### Setting the band gap of H2C4SN (P2_1/c) by variation of pressure

The aim is to find the pressure that brings the band gap of H2C4SN (P2_1/c) to 2.844 eV, within a tolerance of 0.020 eV. The calculations are carried out with vdW-DF-cx in SIESTA 5.4.2. Prior to these calculations, all structures had been relaxed using HSE06+D3. Calculations could be carried out only at the following settings: 0, 1.5, 3, 4.5 and 6 GPa.

A first calculation was made at 4.5 GPa. It gave 2.602 eV. The value falls short of the target, and one run alone does not indicate the direction. A second run at 3 GPa gave 2.717 eV. According to a linear estimate based on the last two runs, the target lies at about 1.3 GPa. The nearest possible setting is 1.5 GPa, and it gave 2.856 eV. The result agrees with the target of 2.844 eV within the tolerance, so no further runs are needed. The search took three runs.